Screening crystals that contain tungsten for a target mean nearest-neighbour distance

Calculations with PET-MAD-S 1.6 in UPET were made one candidate at a time to find which of 13 crystals that contain tungsten had a mean nearest-neighbour distance of 2.68 Å, with a tolerance of 0.03 Å. The values of the mean atomic mass, known in advance for each candidate, are collected below.

```
candidate  structure  mean atomic mass (u)
W2SO9         P4/mmm                    45
WMoB4            R3m                    54
ZrWN            P3m1                    96
WMoSi3Ge        P4mm                    73
WMo3          P4/mmm                   118
TiTa2W3         P2/m                   160
ReW2            Fmmm                   185
WSO             Cmmm                    77
WS3           P6/mmm                    70
CoPtW2P2      Pmn2_1                   114
W3Mo            R-3m                   162
CaWSe4        I4_1/a                    90
Ti4WC2N3         R3m                    44
```

Previous results had indicated that, among crystals that contain tungsten, a higher mean atomic mass usually meant a larger mean nearest-neighbour distance, and candidates were chosen with this in view.

1. Starting with CoPtW2P2, the calculation gave 2.25 Å.
2. As the value was below the target, ReW2 was calculated next, having a higher mean atomic mass, 185 u. It gave 2.70 Å.

This result met the target of 2.68 Å within the tolerance, so the crystal sought had been identified after two runs.